YCo5 (P6/mmm): biaxial strain in the (10-10) plane for a specified volume per atom

Goal: a volume per atom of 13.67 Å³ for YCo5 (P6/mmm), within 0.01 Å³, set by biaxial strain in the (10-10) plane. All runs are MACE-MPA-0 calculations in MACE. Calculations can be set up at -1.5, -1, -0.5 and 0 % and at no other settings.

The first run, at 0 %, gives 13.83 Å³.
The current value is too high, and stretching a crystal usually gives it more volume. The search therefore moves to -0.5 %. The result there is 13.77 Å³.
From a straight line through the last two points, the target lies near -1.33 %. At -1.5 %, the nearest setting, the result is 13.67 Å³.
That meets the target within the tolerance. The search stops here after three runs.